The aim is to find which of 12 crystals that contain nickel has a density of states near the Fermi level of 0.73 states/eV per atom, within 0.02 states/eV per atom. The density of states near the Fermi level is calculated with rMS-RPBEl in VASP 6.6.1, one candidate at a time. Structural relaxation was carried out in advance with PBEsol, and the values were calculated for those structures. The mean atomic mass is already known for each candidate and is listed in the following table.

\begin{tabular}{lrr}
\hline
candidate & structure & mean atomic mass (u) \\
\hline
SrTiNiAs2 & I-4m2 & 69 \\
Ni2Pd & CdI2 type & 75 \\
SrNiWAs2 & I-4m2 & 96 \\
Co2NiRh & Pmm2 & 70 \\
SrTaNiAs2 & I-4m2 & 95 \\
FeCoNiPt & Pmmm & 92 \\
SrVNiAs2 & I-4m2 & 69 \\
SrMnNiAs2 & I-4m2 & 70 \\
MnAlNiIr & Pmmm & 83 \\
Zr2TiNiSi4 & Pm & 50 \\
MnAlNiRh & Pmmm & 61 \\
MnAlNiAu & Pmmm & 84 \\
\hline
\end{tabular}

The search is guided by a trend seen in earlier results for crystals that contain nickel, where a higher mean atomic mass mostly comes with a higher density of states near the Fermi level.

1. The search starts with SrTiNiAs2. Its calculated density of states near the Fermi level is 0.19 states/eV per atom.
2. As the result falls short of the target, we turn to a crystal with a higher mean atomic mass, namely SrNiWAs2 (96 u), which yields 0.74 states/eV per atom.

With a result of 0.74 states/eV per atom, SrNiWAs2 meets the target of 0.73 states/eV per atom. The search took two runs.